# Searching crystals with the rock-salt structure for a wanted maximum zone-centre phonon frequency without LO shift

We're looking through 9 crystals with the rock-salt structure for a maximum zone-centre phonon frequency without LO shift of 223 cm⁻¹, with a tolerance of 10 cm⁻¹. The maximum zone-centre phonon frequency without LO shift of each candidate is calculated with r2SCAN in VASP as we go. Earlier calculations have the bulk modulus for all the candidates, listed below.

| candidate | bulk modulus (GPa) |
|---|---|
| CdS | 82 |
| ScS | 106 |
| AlP | 110 |
| CsF | 26 |
| AlN | 278 |
| TiSi | 118 |
| InSb | 55 |
| AgI | 39 |
| YS | 100 |

Here is what guides the choice: among crystals with the rock-salt structure, a higher bulk modulus mostly goes with a higher maximum zone-centre phonon frequency without LO shift, going by earlier results. First up is TiSi, at 401 cm⁻¹. The value is too high. A crystal with a lower bulk modulus is taken next, CsF (26 GPa), and gives 126 cm⁻¹. A linear estimate from the last two results suggests a bulk modulus of roughly 58 GPa. The nearest remaining candidate is InSb, with 55 GPa, and it gives 100 cm⁻¹. That didn't go as expected. With InSb we landed further from the target, so clearly the bulk modulus isn't all that matters. Since the value falls short, we look for a higher bulk modulus and choose AlP, with 110 GPa. Its result is 224 cm⁻¹. So this is the crystal we were looking for.